**Finding a match in Young's modulus among crystals of space group Cc that contain oxygen**

Here's a search through 8 crystals of space group Cc that contain oxygen for a Young's modulus of 162 GPa (tolerance 4 GPa). Each Young's modulus is a PBEsol calculation in the unnamed code, done one candidate at a time. From earlier calculations we already know the mean nearest-neighbour distance of every candidate:

```
candidate     mean nearest-neighbour distance (Å)
Sc4Ga2Ge3O15                               1.8558
SiSnN2O                                    1.7385
NaH3SO5                                    1.3256
ZrSiN2O                                    1.7299
NaH3SeO5                                   1.3841
HfSiN2O                                    1.7255
TiGeN2O                                    1.8024
TiSiN2O                                    1.7095
```

What helps here is that, in earlier results for crystals of space group Cc that contain oxygen, a larger mean nearest-neighbour distance has mostly come with a higher Young's modulus. So the mean nearest-neighbour distance can guide which one to check.

The first calculation is for SiSnN2O. It gives 118 GPa.

That's too low, so next is a crystal with a larger mean nearest-neighbour distance: Sc4Ga2Ge3O15, at 1.8558 Å. It gives 163 GPa.

This crystal fits 162 GPa, which means the search is over after two runs.